Debye temperature across crystals of two elements: search for a target value

This search looks for a crystal with a Debye temperature of 331.78 K, within 20.00 K, among 15 crystals of two elements. Each candidate in turn gets a PBEsol calculation in the unnamed plane-wave code. From earlier calculations, the volume per atom of every candidate is already known:

| candidate | structure | volume per atom (Å³) |
|---|---|---|
| V6Mo | R-3 | 13.3 |
| Ti3Zn | Cu3Au type | 15.5 |
| HfOs | CsCl type | 16.8 |
| Na3P | ReO3 type | 40.7 |
| Bi2Se3 | P-3m1 | 29.1 |
| IrP3 | Im-3 | 16.1 |
| ZnF2 | Pbcn | 11.4 |
| VB2 | P6/mmm | 7.7 |
| TiMo | Cmmm | 15.4 |
| TaCu2 | P6/mmm | 13.3 |
| Mo3Si | Pm-3n | 14.3 |
| V3Cu | Pm-3n | 12.6 |
| Na2Zn | I4/mcm | 25.8 |
| NbAl3 | I4/mmm | 15.7 |
| WO3 | Cmcm | 13.9 |

The choice follows a trend in earlier results for crystals of two elements: where the volume per atom is larger, the Debye temperature is mostly lower. The first candidate is V3Cu, with a Debye temperature of 484.89 K. To bring the result down toward the target, we choose a larger volume per atom: IrP3 with 16.1 Å³, giving 523.72 K. The result for IrP3 increases the distance to the target, against expectation from its volume per atom. The search proceeds with other candidates. Since the value is too high, the next choice is Na2Zn, with a larger volume per atom of 25.8 Å³. The calculation returns 228.51 K. To bring the result up toward the target, we choose a smaller volume per atom: HfOs with 16.8 Å³, giving 337.79 K. This crystal is the one the search looks for, so the search ends here.